Which of 11 crystals that contain calcium has a minimum direct gap of 6.1 eV, within 0.2 eV? The minimum direct gap is calculated for one candidate at a time with HSE06@PBE in GPAW 26.7.0. Before these calculations, the structures were relaxed with a different method, PBE. The table below gives the mean atomic mass of every candidate, which is known in advance.

<table>
<tr><th>candidate</th><th>structure</th><th>mean atomic mass (u)</th></tr>
<tr><td>CaPbSe2</td><td>P4/mmm</td><td>101.3</td></tr>
<tr><td>Ca4BiSbO</td><td>I4mm</td><td>72.4</td></tr>
<tr><td>Ca3In2N4</td><td>C2/c</td><td>45.1</td></tr>
<tr><td>CaO</td><td>rock salt</td><td>28.0</td></tr>
<tr><td>Ca2HN</td><td>P-3m1</td><td>23.8</td></tr>
<tr><td>BaCaO2</td><td>P4/mmm</td><td>52.4</td></tr>
<tr><td>BaCaF4</td><td>R-3m</td><td>42.2</td></tr>
<tr><td>Ba2CaCl6</td><td>I4/mmm</td><td>58.6</td></tr>
<tr><td>CaAl4PbSe8</td><td>P422</td><td>70.5</td></tr>
<tr><td>BaCa2AsP</td><td>P4mm</td><td>64.7</td></tr>
<tr><td>CaReH9</td><td>P6_3/mmc</td><td>21.4</td></tr>
</table>

Earlier results for crystals that contain calcium show that those with a higher mean atomic mass mostly have a smaller minimum direct gap. This guides the choice of the next candidate.

1. The search starts with BaCaO2, whose minimum direct gap comes out as 3.9 eV.
2. The result is below the target. The next candidate, CaO, has a lower mean atomic mass of 28.0 u and gives 6.0 eV.

This is the crystal the search was looking for, found after two runs.